The aim is to find the biaxial strain in the (001) plane at which HfNF (P-1) reaches a volume per atom of 13.929 Å³, to within 0.030 Å³. We use PBE calculations, run in VASP. We can only run the calculation at -1, 0, +1 and +2 %.

At 0 %, the first run gives 13.751 Å³. The value so far is too low. Since stretching a crystal usually gives it more volume, the next setting to try is +1 %, which gave 13.938 Å³. That is within the tolerance, so the search stops here.